# The band gap across crystals of three elements: a search for one value

The task: find, among 12 crystals of three elements, a crystal whose band gap is 4.0 eV, within 0.1 eV. Each candidate gets its own PBE0@PBE calculation in GPAW. The calculations start from crystal structures that PBE has already relaxed. The mean atomic mass is known for all candidates. The table collects it.

```
candidate        mean atomic mass (u)
Si3Ge3N8 (Imm2)                 29.59
B3SbAs2 (Cm)                    50.67
CaMgF4 (Cmcm)                   23.40
NbAlO4 (P-4m2)                  30.65
GeSnO4 (Pmmm)                   42.56
MgZnO2 (P4/mmm)                 30.42
HfSi3O8 (P2/m)                  32.56
In2HgSe4 (I-4)                 106.59
NaSbO3 (R-3)                    38.55
InBN2 (R3m)                     38.41
Y2GaN3 (P3m1)                   48.26
Al2SeS (Pmn2_1)                 41.25
```

For crystals of three elements, earlier results link a higher mean atomic mass to a smaller band gap in most cases. We let this steer the search. First we calculate In2HgSe4, which gives a band gap of 1.9 eV. The value is too low. Next comes B3SbAs2, whose mean atomic mass of 50.67 u is lower, and it gives 2.1 eV. The result falls short, so we pick Si3Ge3N8, whose mean atomic mass is lower at 29.59 u. We obtain 4.0 eV. So this is the crystal we want. The search takes three runs in total.